Screening crystals that contain molybdenum for a given transverse speed of sound

Among 14 crystals that contain molybdenum, we look for a transverse speed of sound of 3.01 km/s within 0.08 km/s, calculating one candidate after another with PET-OMat-S in UPET. The table lists the volume per atom for each candidate, taken from earlier calculations.

<table>
<tr><th>candidate</th><th>volume per atom (Å³)</th></tr>
<tr><td>TiCu2Mo (Pmmm)</td><td>13.93</td></tr>
<tr><td>Zr2WMo3N6 (P3m1)</td><td>10.79</td></tr>
<tr><td>Nb3W4Mo (Cmm2)</td><td>16.86</td></tr>
<tr><td>MoN (P6_3/mmc)</td><td>10.09</td></tr>
<tr><td>V2Mo8Si3Ge3 (C2)</td><td>14.49</td></tr>
<tr><td>ZrNb2MoN4 (Cm)</td><td>11.19</td></tr>
<tr><td>LiNbMoO6 (R3)</td><td>12.31</td></tr>
<tr><td>HfVMoC2 (R3m)</td><td>12.10</td></tr>
<tr><td>CoRhMo6 (Pm-3)</td><td>14.94</td></tr>
<tr><td>Re3MoO12 (P4/mmm)</td><td>13.67</td></tr>
<tr><td>Co6WMo (P-6m2)</td><td>11.48</td></tr>
<tr><td>TiMo6 (C2/m)</td><td>15.78</td></tr>
<tr><td>W2MoSi6 (C222)</td><td>13.58</td></tr>
<tr><td>CoMo3 (Pm-3n)</td><td>14.49</td></tr>
</table>

Earlier results for crystals that contain molybdenum show that those with a larger volume per atom mostly have a lower transverse speed of sound. This guides the choice of candidates. Starting with W2MoSi6, we obtain 3.86 km/s. This is too high, so the next candidate has a larger volume per atom: TiMo6, with 15.78 Å³. It gives 3.06 km/s. This is within the tolerance, so this crystal is the one sought.